Calculations with PBE in VASP determine at which biaxial strain in the (001) plane the minimum direct gap of ZrO2 (P4_2/nmc) reaches 3.69 eV, to within 0.03 eV. Calculations are available only at 0, +1.2, +2.4 and +3.6 %.

The search starts at +1.2 %, which gives 3.92 eV. This is too high, and a single run does not show which way to go. A second run at 0 % gives 4.11 eV. By a linear estimate the target lies at about +2.7 %. The run at +2.4 %, the nearest setting, gives 3.68 eV. This is within the tolerance, so the search ends.